Tuning the density of LiTiS2 (P-3m1) by biaxial strain in the (11-20) plane

The aim is to find the biaxial strain in the (11-20) plane that brings the density of LiTiS2 (P-3m1) to 3.279 g/cm³, to within 0.006 g/cm³. Calculations use PBEsol in the unnamed code. The available settings are -0.8, 0, +0.8 and +1.6 %, and runs are limited to these.

The first run, at 0 %, gives 3.237 g/cm³. So far the result is too low. Given that stretching a crystal usually lowers its density, -0.8 % is the natural next step, and it gives 3.277 g/cm³. The target of 3.279 g/cm³ is thus met within the tolerance after two runs.